We seek the strain along [001] under uniaxial stress at which the volume per atom of TiIrO4 (Cmmm) reaches 11.03 Å³ within 0.01 Å³, using calculations with MACE-MPA-0 in MACE. Computations were restricted to -2, -1, 0, +1 and +2 %.

We start at +2 %, which gives 11.14 Å³.

The result is too high. It is known that stretching a crystal usually gives it more volume, which points to 0 %. The run at 0 % gives 11.09 Å³.

A straight line through the last two runs reaches the target at about -2.4 %. The nearest available setting, -2 %, gives 11.03 Å³.

This is within tolerance of the target, and the search ends.